Among 12 crystals that contain molybdenum, we are looking for a Young's modulus of 212 GPa, within 10 GPa, calculating one candidate after another with MACE-MPA-0 in MACE. For each candidate, the formation energy is known from calculations done before. The values are:

| candidate | structure | formation energy (eV/atom) |
|---|---|---|
| NbMoN2 | Pmma | −0.66 |
| V2Mo2Si5Ge3 | Amm2 | −0.34 |
| Al4NiRhMo2 | R-3m | −0.32 |
| Ti3Al2MoN2 | P3m1 | −0.99 |
| NbCo4Mo | C2/m | 0.05 |
| NbMoN2 | Imm2 | −0.70 |
| Fe2CoMo3B3 | Amm2 | −0.36 |
| FeMoBiP | P3m1 | −0.01 |
| Nb2WMo2 | I4/mmm | −0.09 |
| RuMoCN | P-6m2 | 0.21 |
| TiCr2Mo3N6 | P-31m | −0.65 |
| NbMo | P4/mmm | −0.06 |

In earlier results for crystals that contain molybdenum, those with a higher formation energy have tended to show a lower Young's modulus, and we use that to choose the next candidate.

First up is Nb2WMo2, with a Young's modulus of 234 GPa.

To bring the value down to the target, we chose a crystal with a higher formation energy, namely FeMoBiP at −0.01 eV/atom. The result is 116 GPa.

The straight line through the last two results reaches the target at a formation energy of about −0.08 eV/atom, so NbMo, with −0.06 eV/atom, is next. It comes out at 169 GPa.

We are stopping the search at this point. Based on what we have computed and on the rule we followed, the wanted formation energy lies somewhere between −0.09 eV/atom and −0.06 eV/atom. None of the candidates still untried sits in that interval. For the record, Nb2WMo2's value of 234 GPa was the closest we got.